Calculations with PBEsol in GPAW are used, one candidate at a time, to find which of 11 crystals that contain sodium has a density of 4.695 g/cm³ to within 0.100 g/cm³. Already known for all candidates, the mean atomic mass is collected in the table below.

```
candidate,mean atomic mass (u)
NaBr (rock salt),51.45
NaLiS2 (P6_3/mmc),23.51
Na2SrSiS4 (I-4),36.24
NaAg2PS4 (I-42m),49.74
NaCuBr2 (R-3m),61.59
Na2ScBiSb (P4/nmm),84.34
Na5LiTe6 (P-62m),73.96
NaCdCuTe2 (P-4m2),90.83
Na3SbS4 (I-43m),39.87
K3Na3Cu6As4 (Cm),54.20
Na7Pt4Sb (R3),88.58
```

Earlier results for crystals that contain sodium show that those with a higher mean atomic mass mostly have a higher density. This guides the choice among the candidates. First, NaLiS2 is calculated, giving a density of 2.040 g/cm³. Since the value is too low, a crystal with a higher mean atomic mass is chosen next. This is Na5LiTe6, with 73.96 u, and it gives 4.055 g/cm³. A straight line through the last two results puts the target at a mean atomic mass of about 89.98 u. Of the candidates left, NaCdCuTe2 comes nearest at 90.83 u, and it gives 5.504 g/cm³. The last two results, joined by a straight line, point to a mean atomic mass of about 81.41 u. With 84.34 u, Na2ScBiSb comes closest of the remaining candidates. Its result is 4.628 g/cm³. Since the result is close enough to the target of 4.695 g/cm³, this is the crystal sought, found after four runs.